The target is a volume per atom of 20.922 Å³ for AlIn6BP6N2 (Imm2), with a tolerance of 0.010 Å³, and the setting to be varied is the strain along [010] under uniaxial stress. The calculations are done with PBE in the unnamed code. Only the settings 0, +0.75, +1.5 and +2.25 % are available for the runs.

The first calculation, at 0 %, gives 20.856 Å³.

So far the value is too low. Since stretching a crystal usually gives it more volume, the next setting should lie on the side that corrects this, and +0.75 % was chosen. It gave 20.925 Å³.

With this result the target of 20.922 Å³ is met within the tolerance, and the search ends.